Among 13 crystals that contain zirconium, an effective electron mass of 0.32 mₑ, within 0.01 mₑ, is sought. Each candidate is calculated in turn with PBEsol in Quantum ESPRESSO.

Values of the band gap, taken from earlier calculations, are listed for all candidates.

| candidate | structure | band gap (eV) |
|---|---|---|
| ZrHf3O8 | P1 | 3.8 |
| Ba3Zr2O7 | I4/mmm | 3.1 |
| ZrSnS4 | I-4 | 1.4 |
| ZrSi3Ge2N8 | R-3m | 0.7 |
| SrZrO3 | I4/mcm | 3.7 |
| ZrCdAu6SeS5 | P1 | 0.5 |
| ZrO2 | I4_1/amd | 3.9 |
| ZrHfSiN4 | I2_12_12_1 | 1.4 |
| Zr3Si3N8 | C2 | 1.5 |
| KSrZrNbO6 | F-43m | 2.4 |
| ZrCdAu6S6 | R3 | 0.6 |
| ZrPN3 | Amm2 | 0.6 |
| ZrHfSiO6 | P1 | 4.7 |

Earlier results for crystals that contain zirconium show that a larger band gap mostly goes with a larger effective electron mass. This guides the choice of candidates.

KSrZrNbO6 is calculated first and gives 0.47 mₑ. This is too high, so the next candidate has a smaller band gap: ZrSnS4, with 1.4 eV. It gives 0.67 mₑ. The result for ZrSnS4 moved away from the target, against the rule of thumb, so band gap is not all that counts. Since the result was too high, we chose ZrCdAu6S6, with a smaller band gap (0.6 eV). Its result was 0.34 mₑ. The value lies above the target, so ZrCdAu6SeS5 is chosen for its smaller band gap, 0.5 eV. It yields 0.32 mₑ. That is close enough to the target, and this crystal is the one looked for.